The task is to find which of 12 crystals of three elements has a formation energy of −0.56 eV/atom, within 0.06 eV/atom. The formation energy is computed with PBEsol in GPAW, one candidate at a time.

From earlier calculations, the mean nearest-neighbour distance of each candidate is already known:

| candidate | structure | mean nearest-neighbour distance (Å) |
|---|---|---|
| Al3CoCu2 | Fmm2 | 2.43 |
| GePb3Se4 | P4/mmm | 2.91 |
| CuSbF4 | Cmmm | 2.15 |
| Ta2Ru9W | P4/mmm | 2.70 |
| CaZn2Sb2 | P-3m1 | 2.77 |
| BaTiSe3 | P3m1 | 2.70 |
| HfMnSi2 | Pmn2_1 | 2.44 |
| Zn2Ga5Ge | P3m1 | 2.55 |
| Ga2SiS | I-42d | 2.40 |
| NbWO5 | Amm2 | 1.91 |
| NaLi3S6 | Cm | 2.30 |
| Al4AsP3 | Pm | 2.38 |

Among crystals of three elements, a larger mean nearest-neighbour distance has mostly gone with a higher formation energy in earlier results, and this guides which candidate to try next.

The calculation for Ga2SiS, our first candidate, returns −0.26 eV/atom. Since the value is too high, the next choice is NaLi3S6, whose mean nearest-neighbour distance of 2.30 Å is smaller. It yields −0.73 eV/atom. A straight line through the last two results suggests a mean nearest-neighbour distance near 2.34 Å. Al4AsP3, at 2.38 Å, is the nearest remaining candidate and yields −0.54 eV/atom. That result is within the tolerance, so this crystal is the one sought.